This record addresses the following question: at which strain along [0001] under uniaxial stress does the mean nearest-neighbour distance of Nb3Co7Mo3 (R3m) reach 2.4482 Å, within 0.0020 Å? The answer is determined by calculations with LDA in the unnamed code. The search is restricted to the computed settings, namely -2, -1, 0, +1 and +2 %.

A first calculation at 0 % gives 2.4428 Å. As stretching a crystal usually moves its atoms apart, and the value obtained so far was too low, the search continued with +1 %. The result was 2.4486 Å.

This is within the tolerance, and the search ends here. By interpolation between runs, the setting for exactly 2.4482 Å is about +0.93 %.